The question here is at which biaxial strain in the (100) plane the volume per atom of ReW2MoS8 (Cm) reaches 16.979 Å³, within 0.040 Å³. I answered it with PBE+D3(BJ) calculations in VASP 6.6.1. I could run the calculations only at the following settings: -1, 0, +1 and +2 %.

My first calculation was made at 0 % and gave 17.256 Å³. The last result was too high, and because stretching a crystal usually gives it more volume, the following run used -1 %. It returned 16.984 Å³. Since this value lies within the tolerance, no further runs were needed, and the search took two runs in total.